At which biaxial strain in the (001) plane the band gap of PbTiO3 (I4/m) reaches 2.452 eV, within 0.010 eV, is determined below by a series of PBE calculations in VASP 6.6.1. The available runs are restricted to the settings -3, -1.5, 0, +1.5 and +3 %.

A first calculation at -1.5 % gives 2.311 eV. This is below the target, and a single run does not show in which direction to move. A second run is therefore made at +1.5 %. It gives 2.445 eV. The value is within the tolerance of the target, so the search stops here, after two runs in total.